Adjusting thickness of a film with (110) faces to reach a set mean nearest-neighbour distance for AlN (zinc blende)

PBEsol calculations in the unnamed plane-wave code are used to find at which thickness of a film with (110) faces the mean nearest-neighbour distance of AlN (zinc blende) equals 1.865 Å, within 0.002 Å. Calculations can be carried out only at the following settings: 6.2, 9.3, 12.4 and 15.5 Å.

The first run, at 9.3 Å, gives 1.847 Å.

The result lies below the target, but one run cannot tell which way to move. At 15.5 Å, the second run gives 1.866 Å. That result lies within the tolerance, so the search stops here after two runs.